### Finding the strain along [0001] under uniaxial stress at which TlGeI3 (R3m) has a desired density

This study addressed the strain along [0001] under uniaxial stress required for a density of 4.976 g/cm³ in TlGeI3 (R3m), within 0.005 g/cm³. The density was calculated with r2SCAN using GPAW. Only the settings -0.8, 0, +0.8 and +1.6 % were available for the calculations.

The search began at 0 %, which gave 5.004 g/cm³.
Because stretching a crystal usually lowers its density and the last result was too high, the search proceeded to +1.6 %. This run gave 4.943 g/cm³.
Drawing a straight line through the last two points gave an estimate of about +0.73 %. The nearest available setting was +0.8 %, which gave 4.974 g/cm³.
The result was accordingly accepted as matching the target of 4.976 g/cm³, and the search was stopped.

The following table records every run described above, in chronological order.

| strain (%) | density (g/cm³) |
|---|---|
| 0 | 5.004 |
| 1.6 | 4.943 |
| 0.8 | 4.974 |